Which of 12 crystals that contain titanium has a formation energy of -2.366 eV/atom, within 0.090 eV/atom? To answer this, the formation energy is calculated for one candidate at a time with r2SCAN in GPAW 26.7.0. Each candidate's mean nearest-neighbour distance, from earlier calculations, appears in the table below.

```
candidate         mean nearest-neighbour distance (Å)
TiTaNbC3 (Pm)                                  2.1922
ZrTiSi2Ge2 (C2)                                2.6385
TiMoC2 (R-3m)                                  2.1635
TiAlRu2 (P4/mmm)                               2.6215
Zr2TiPb3O9 (Pm)                                2.0420
Ti4V2CN (P-3m1)                                2.2720
ZrTiWSi6 (P2)                                  2.5553
HfTiSe4 (P2_1/m)                               2.6189
Ti4Ta2CN (P-3m1)                               2.3188
TiSi2O6 (C2)                                   1.6472
TiSnO3 (Imma)                                  2.0647
ZrTiCN (R3m)                                   2.2133
```

Earlier results for crystals that contain titanium show that those with a larger mean nearest-neighbour distance mostly have a higher formation energy, and this guides the choice.

Calculation begins with TiTaNbC3, which gives -0.865 eV/atom. Because the last result is too high, TiSi2O6 is chosen next for its smaller mean nearest-neighbour distance, 1.6472 Å. It yields -3.004 eV/atom. A larger mean nearest-neighbour distance is needed after this low result, and Zr2TiPb3O9, at 2.0420 Å, is calculated next, giving -2.647 eV/atom. Too low a result leads to TiMoC2, a candidate with a larger mean nearest-neighbour distance (2.1635 Å). The calculation gives -0.568 eV/atom. A straight line through the last two results places the target at a mean nearest-neighbour distance of about 2.0584 Å. Of the remaining candidates, TiSnO3 comes closest (2.0647 Å), and it gives -2.350 eV/atom. In total five runs were needed to find the crystal that was looked for.